**Finding the biaxial strain in its plane that gives NiIBr (single layer) a target mean nearest-neighbour distance**

This workflow looks for the biaxial strain in its plane that brings the mean nearest-neighbour distance of NiIBr (single layer) to 2.6326 Å, with a tolerance of 0.0030 Å. The calculations use MACE-MPA-0+D3(BJ) in MACE. Runs are available only at the following settings: 0, +1, +2 and +4 %.

The first run, at 0 %, gives 2.6186 Å.

So far the value is too low. It is known that stretching a crystal usually moves its atoms apart, and this points to +2 % as the next setting. The run there returns 2.6438 Å.

From the last two runs, a linear estimate puts the target at about +1.1 %. The run is made at +1 %, the nearest available setting, and gives 2.6311 Å.

This result is within the tolerance, so the search ends here.